We search 11 crystals of space group P3m1 for one with a formation energy of −1.22 eV/atom, within 0.05 eV/atom. Each candidate is calculated in turn with SevenNet-0 in SevenNet.

The known mean atomic mass of each candidate is given in the following table.

```
candidate,mean atomic mass (u)
Mg3CdS4,39.20
Ni3Si5Sb,48.70
Al3NiAg,49.50
MgCd7O8,58.70
ZrTiGeO6,34.19
Mn3Cu3Sb2P,69.99
AuBiTe2,165.29
Co3NiPt,86.11
Zn2Be2SeS3,40.49
Al3Ga5Sb4AsN3,64.60
Zn3HgS4,65.62
```

The choice is guided by a trend seen in earlier results for crystals of space group P3m1: a higher mean atomic mass mostly means a higher formation energy.

First we calculate Co3NiPt and obtain 0.18 eV/atom. We need a lower value, so we choose ZrTiGeO6 with its lower mean atomic mass of 34.19 u. It gives −2.39 eV/atom. Linear estimation from the last two results points to a mean atomic mass of about 57.83 u. Next is MgCd7O8, closest at 58.70 u, giving −1.22 eV/atom. This is the crystal we were after, which ends the search after three runs.